**The volume per atom of Ti5SiN8 (F-43m) as a function of biaxial strain in the (001) plane**

My aim in this section is to find the biaxial strain in the (001) plane at which Ti5SiN8 (F-43m) attains a volume per atom of 10.281 Å³, to within 0.020 Å³. The calculations were done with r2SCAN, using VASP. Calculations are available only at the following settings: -2, -1, 0, +1 and +2 %.

A first calculation at +1 % yields 10.522 Å³. The value so far is too high. Since stretching a crystal usually gives it more volume, I move to 0 %, which gives 10.409 Å³. Drawing a straight line through the two most recent points, I expect the target at about -1.1 %. The nearest setting I can use is -1 %, giving 10.294 Å³. The result falls within the tolerance, and three runs were enough to reach it.